**Search over pressure for the target lattice parameter c of Sr2ZrO4 (I4/mmm)**

At what pressure does the lattice parameter c of Sr2ZrO4 (I4/mmm) reach 12.41 Å, within 0.02 Å? Calculations with PET-MAD-S 1.6 in UPET were used to find out. Bear in mind that we can only look at 0, 4, 8 and 12 GPa, since those are the settings for which runs can be done here.

The first run, at 0 GPa, gives 12.76 Å. The value so far is too high. Since pressure usually shortens the lattice parameters, the next setting to try is 8 GPa, which gives 12.52 Å. A straight line through the last two runs reaches the target at about 11.7 GPa. The nearest available setting is 12 GPa, which gives 12.42 Å. That is close enough to the target of 12.41 Å, and the search ends.